The task is to pick from 11 films that contain titanium one whose surface energy is 1.9 J/m², to within 0.1 J/m². I run PBE calculations in VASP 6.6.1 for one candidate after another. I start from the mean nearest-neighbour distances found in earlier calculations, listed here for each candidate.

```json
[
  {"candidate": "TiMo4(010)", "crystal structure": "Fmmm", "film": "6.8 Å", "mean nearest-neighbour distance (Å)": 2.6895},
  {"candidate": "TiVO4(100)", "crystal structure": "Cmmm", "film": "9.8 Å", "mean nearest-neighbour distance (Å)": 1.8689},
  {"candidate": "Ti2CN(11-20)", "crystal structure": "R-3m", "film": "4.5 Å", "mean nearest-neighbour distance (Å)": 2.0889},
  {"candidate": "Ti2NbN3(010)", "crystal structure": "Immm", "film": "8.6 Å", "mean nearest-neighbour distance (Å)": 2.0882},
  {"candidate": "TiCrO4(010)", "crystal structure": "Cmmm", "film": "13.0 Å", "mean nearest-neighbour distance (Å)": 1.8806},
  {"candidate": "Ti3VCN(100)", "crystal structure": "Imm2", "film": "4.1 Å", "mean nearest-neighbour distance (Å)": 2.0417},
  {"candidate": "TiPtGe(110)", "crystal structure": "half-Heusler", "film": "8.5 Å", "mean nearest-neighbour distance (Å)": 2.5289},
  {"candidate": "TiNbO4(100)", "crystal structure": "Cmmm", "film": "6.7 Å", "mean nearest-neighbour distance (Å)": 1.9113},
  {"candidate": "ScTiN2(010)", "crystal structure": "Pmmn", "film": "8.8 Å", "mean nearest-neighbour distance (Å)": 2.1045},
  {"candidate": "TiTl2As2S6(10-10)", "crystal structure": "P-3", "film": "11.4 Å", "mean nearest-neighbour distance (Å)": 2.4173},
  {"candidate": "TiNi4W(100)", "crystal structure": "C2/m", "film": "15.7 Å", "mean nearest-neighbour distance (Å)": 2.5444}
]
```

Earlier results for films that contain titanium show that those with a larger mean nearest-neighbour distance mostly have a higher surface energy. I use this to choose the next candidate.

My first choice is TiNi4W(100), which gives 2.5 J/m². Too high. I move to a smaller mean nearest-neighbour distance and choose TiTl2As2S6(10-10) (2.4173 Å), which gives 0.3 J/m². The straight line through the last two results crosses the target at a mean nearest-neighbour distance of about 2.5097 Å. I therefore calculate TiPtGe(110) (2.5289 Å), which gives 1.9 J/m². This crystal meets the requirement, and the search ends.